Aim of this experiment: find, among 14 crystals that contain phosphorus, one with a density of 4.11 g/cm³ (tolerance 0.08 g/cm³). Method: PET-OMat-S+D3(BJ) in UPET, one candidate after the other.

Before the search, the mean atomic mass of each candidate is available. The values are these:

```
candidate       structure  mean atomic mass (u)
VPO5                 P4/n                  23.1
AsPS3              P2_1/c                  40.4
Al3As2P            P6_3mc                  43.6
Ga4InAs4P             I-4                  72.4
Al2Ga2BP5             R3m                  35.9
Al4Ga2Sb4AsP         P3m1                  70.0
B4AsP3                R3m                  26.4
Al3In5Sb4As2P2         Cm                  84.6
ZnPS3                C2/m                  38.5
VPO5                 C2/m                  23.1
CsZnP               P-6m2                  76.4
LuPO4            I4_1/amd                  45.0
Al3SbAsP               Cm                  51.4
AlGa2In2P5          I-4m2                  55.1
```

Among crystals that contain phosphorus, a higher mean atomic mass mostly goes with a higher density, as earlier results show. We use this to choose which candidate to calculate.

The first candidate is ZnPS3. Its density comes out as 3.29 g/cm³. That is too low, so a crystal with a higher mean atomic mass is next: AlGa2In2P5, with a mean atomic mass of 55.1 u. It gives 4.12 g/cm³. Hence this crystal is the one we set out to find, and the search ends.